The task is to find the biaxial strain in the (001) plane at which Zn2GaPN4 (I-4) has a band gap of 2.225 eV, within 0.010 eV. Calculations with optPBE-vdW in VASP 6.6.1 provide the answer. You can run the calculation only at 0, +1, +2 and +3 %.

A first calculation at +2 % gives 2.116 eV. The result falls short of the target. A second run at +3 % shows the direction and gives 2.044 eV. The last step went the wrong way, so the next run goes to the other side, to +1 %. It gives 2.188 eV. Still short of the target, you push on to 0 %. The result is 2.260 eV. The target of 2.225 eV lies between the results for 0 % and +1 %, which are neighbours among the available settings. Neither result falls within the tolerance, so the search ends without a match. The closest is 0 % with 2.260 eV, and linear interpolation puts the target at about +0.5 %.